Which of the elemental crystals has the wanted Young's modulus

The goal is to find, among 9 elemental crystals, a crystal whose Young's modulus is 91 GPa to within 3 GPa. The Young's modulus was computed with CHGNet 0.3.0 in the chgnet package, candidate by candidate. From earlier calculations we already know the mean nearest-neighbour distance of every candidate:

| candidate | mean nearest-neighbour distance (Å) |
|---|---|
| W (bcc) | 2.76 |
| Pt (R-3m) | 2.81 |
| Co (hcp) | 2.48 |
| Zr (fcc) | 3.21 |
| Al (fcc) | 2.86 |
| Pt (hcp) | 2.81 |
| Si (I4/mmm) | 2.37 |
| Ti (fcc) | 2.91 |
| Ta (bcc) | 2.88 |

Among elemental crystals, the earlier data show mean nearest-neighbour distance and Young's modulus mostly moving in opposite directions: a larger mean nearest-neighbour distance usually means a lower Young's modulus. The choice of candidates follows that.

First up: Al, with a Young's modulus of 27 GPa.

The value falls short, so the search moves to a smaller mean nearest-neighbour distance. Co, with 2.48 Å, comes out at 91 GPa.

This one meets the target of 91 GPa, so the search ends here after two runs.